**Which of the crystals that contain magnesium has the wanted Debye temperature: work so far**

This search covers 12 crystals that contain magnesium. The aim is a Debye temperature of 575 K, with a tolerance of 10 K, and the Debye temperature is computed with rigid-ion Morse in LAMMPS for one candidate at a time. Below is the mean atomic mass of each candidate, which is available before any of the new calculations.

| candidate | structure | mean atomic mass (u) |
|---|---|---|
| MgSc2ZnAl2O8 | Imm2 | 25.83 |
| MgTiSnO5 | Cmc2_1 | 33.86 |
| MgZnSn2O6 | Cm | 42.31 |
| Mg2SiGeO6 | R3 | 24.53 |
| CaMgGe4O10 | P1 | 32.18 |
| BaMg3O4 | Pm-3m | 34.28 |
| CaMgFe4O8 | R3m | 29.70 |
| Mg5Zn2O7 | R-3m | 26.02 |
| MgZnO2 | P3m1 | 30.42 |
| Mg3ZnSi2O8 | R-3m | 23.03 |
| MgZn5O6 | Cm | 37.27 |
| MgZnGeO4 | I2_12_12_1 | 32.33 |

Within crystals that contain magnesium, earlier results link a higher mean atomic mass to a lower Debye temperature in most cases. This relation shapes the choice of candidates.

Our first calculation was for Mg5Zn2O7. Its Debye temperature is 745 K.

Too high. We therefore moved to a higher mean atomic mass and took CaMgGe4O10, with 32.18 u. It yields 580 K.

This time the result is within the tolerance: CaMgGe4O10 has 580 K, found after two runs.